The question addressed here is which of 12 crystals with the rock-salt structure has a lattice parameter a of 6.12 Å, within 0.08 Å. The lattice parameter a is calculated with PBE+D3(BJ) in VASP, one candidate at a time.

The mean atomic mass of each candidate is already known and is listed below.

| candidate | mean atomic mass (u) |
|---|---|
| LaAs | 106.9 |
| ScAs | 59.9 |
| KCl | 37.3 |
| AlN | 20.5 |
| GaN | 41.9 |
| YAs | 81.9 |
| LiCl | 21.2 |
| TlBr | 142.1 |
| PtSe | 137.0 |
| YN | 51.5 |
| AgBr | 93.9 |
| PbSe | 143.1 |

Among crystals with the rock-salt structure, a higher mean atomic mass has mostly gone with a larger lattice parameter a in earlier results, and the search makes use of this.

A first calculation for AgBr yields 5.73 Å. As the value falls short of the target, the next candidate is chosen with a higher mean atomic mass. This is LaAs (106.9 u), which yields 6.12 Å. This crystal is the one looked for, and no further candidates need to be examined.